The aim is to find, among 14 crystals of space group P-6m2, a crystal with a volume per atom of 23.0 Å³, to within 0.5 Å³. Each candidate is calculated in turn with PBE+D3(BJ) in GPAW. The mean atomic mass is already known for each candidate, as listed below.

| candidate | mean atomic mass (u) |
|---|---|
| NbWO4 | 57 |
| GeSiC2 | 31 |
| VWO4 | 50 |
| Nb2ReWS8 | 68 |
| TaWO4 | 71 |
| TaMo3Se8 | 92 |
| HfTaW2Se8 | 113 |
| ScPTe2Se2 | 82 |
| GaTe | 99 |
| NbVSe2S2 | 61 |
| TaW2MoS8 | 75 |
| HfTi2WS8 | 60 |
| GaInSeS | 74 |
| WTeS | 114 |

Among crystals of space group P-6m2, a higher mean atomic mass has mostly gone with a larger volume per atom in earlier results. This guides which candidate I try next.

1. I start with VWO4, which gives 11.0 Å³.
2. Below the target, so the next candidate should have a higher mean atomic mass. GaTe, at 99 u, gives 29.8 Å³.
3. A straight line through the last two results puts the target at a mean atomic mass of about 81 u. Of those left, ScPTe2Se2 comes nearest (82 u), and it gives 23.6 Å³.
4. A linear estimate places the target at about 80 u in mean atomic mass. Among the remaining crystals, TaW2MoS8 (75 u) is nearest. Its result is 17.7 Å³.

Outcome: no match. By my results and the rule guiding the search, the wanted mean atomic mass lies between 75 u and 82 u. None of the candidates I have not yet tried falls inside those bounds. The closest was ScPTe2Se2, at 23.6 Å³.